Which of the cadmium-doped crystals had the wanted substitution energy

Among 14 cadmium-doped crystals, one was sought with a substitution energy of 0.863 eV, within 0.100 eV. The PBEsol calculations, run in VASP 6.6.1, took one candidate at a time.

The distance to the site's neighbours of the candidates had been calculated before, and the values appear in the table below.

```
candidate   crystal structure                             defect  mean distance to neighbours (Å)
MgZn3Se2S2               P3m1         Cd-doped, cell of 32 atoms                             2.58
MgH2O2                      –  Cd-doped, sheet, cell of 35 atoms                             2.29
In3SbAs2                   Cm         Cd-doped, cell of 24 atoms                             2.66
Zn4GeSnO8               F-43m         Cd-doped, cell of 28 atoms                             2.25
NaHO                     Pbcm         Cd-doped, cell of 24 atoms                             2.61
ZnAl4Ni                  I422         Cd-doped, cell of 24 atoms                             2.63
ScAl2             cubic Laves         Cd-doped, cell of 24 atoms                             2.70
In3Ni2                  P-3m1         Cd-doped, cell of 30 atoms                             2.88
Li3Mg2                   P3m1         Cd-doped, cell of 40 atoms                             3.03
AlCuO2               P6_3/mmc         Cd-doped, cell of 32 atoms                             2.11
Al2GaN3                  P3m1         Cd-doped, cell of 24 atoms                             2.15
Ti4Sb3                  I-43d         Cd-doped, cell of 28 atoms                             2.86
ZnAl2                   P-3m1         Cd-doped, cell of 24 atoms                             2.88
AlCuTeS            I2_12_12_1         Cd-doped, cell of 32 atoms                             2.64
```

Among cadmium-doped crystals, a larger distance to the site's neighbours had mostly gone together with a lower substitution energy in earlier results. The search made use of this. The search began with Cd-doped Li3Mg2, which gave -0.664 eV. Too low, and the search moved to a smaller distance to the site's neighbours, choosing Cd-doped ScAl2 (2.70 Å), which gave 0.607 eV. Fitting a straight line to the two latest results gave a distance to the site's neighbours of about 2.63 Å. The nearest remaining candidate, Cd-doped ZnAl4Ni with 2.63 Å, yielded 1.244 eV. A linear estimate from the last two results pointed to a distance to the site's neighbours of roughly 2.67 Å. The closest candidate left was Cd-doped In3SbAs2 (2.66 Å), which gave 0.585 eV. The result fell short, so a crystal with a smaller distance to the site's neighbours came next. Cd-doped AlCuTeS, at 2.64 Å, gave 0.929 eV. This was the crystal in question, since its value lay within the tolerance of the target.